Searching sulfur-doped crystals for a wanted change in volume per atom

Which of 8 sulfur-doped crystals has a change in volume per atom of 1.919 %, within 0.200 %? We calculate the change in volume per atom with r2SCAN in the unnamed code, one candidate at a time.

For each candidate, the distance to the site's neighbours is already known from earlier calculations:

```
candidate  crystal structure                     defect  mean distance to neighbours (Å)
Al4GaSb5                Imm2  S-doped, cell of 30 atoms                           2.5038
HfN                rock salt  S-doped, cell of 54 atoms                           2.4403
Ga4Sb2AsP                 Pm  S-doped, cell of 32 atoms                           2.4964
ZrTa5C6                P-3m1  S-doped, cell of 48 atoms                           2.4627
Ti3Se4                P6_3/m  S-doped, cell of 28 atoms                           2.4601
Si5GeN8                   Pm  S-doped, cell of 28 atoms                           2.1556
LiTaO3                   R3c  S-doped, cell of 40 atoms                           2.3476
Al3As2P                 P3m1  S-doped, cell of 24 atoms                           2.4701
```

Earlier results for sulfur-doped crystals show that those with a larger distance to the site's neighbours mostly have a smaller change in volume per atom, and this guides the choice of the next candidate. The first candidate, S-doped Ga4Sb2AsP, gives 0.862 %. This is too low, so the next candidate has a smaller distance to the site's neighbours: S-doped HfN, with 2.4403 Å. It gives 1.742 %. The crystal thus fulfils the condition, and the search ends after two runs.